Selecting from crystals that contain oxygen by elastic constant C11

Which of 14 crystals that contain oxygen has an elastic constant C11 of 64 GPa within 10 GPa? The elastic constant C11 is calculated with SevenNet-0+D3(BJ) in SevenNet, one candidate at a time. From earlier calculations, the candidates have the following formation energies.

| candidate | structure | formation energy (eV/atom) |
|---|---|---|
| ScIn3O6 | P-3m1 | −2.07 |
| Y2AlGaO6 | R3 | −3.11 |
| MgZnGa4O8 | F-43m | −2.06 |
| Mg4ZnCdO6 | P-3m1 | −2.31 |
| NaTi2BiO6 | Fm-3m | −2.45 |
| YGa2InO6 | P-3m1 | −2.31 |
| BSbO4 | I-4 | −1.68 |
| LiTi2BiO6 | P4/mmm | −2.45 |
| MgZnIn4O8 | F-43m | −1.79 |
| K3NaS2O8 | P-3m1 | −2.02 |
| Sc3AlO6 | R3 | −3.50 |
| CdAl2O4 | spinel | −2.53 |
| SiCO4 | F-43m | −1.74 |
| BaSr2MgGe2O8 | P-3m1 | −2.61 |

Previous results for crystals that contain oxygen link a higher formation energy mostly to a lower elastic constant C11, and the choice is based on this. First, MgZnIn4O8 is calculated, giving 188 GPa. A higher formation energy should lower the result, so BSbO4 (−1.68 eV/atom) is calculated next, giving 66 GPa. The search therefore ends here, with this crystal as the one sought.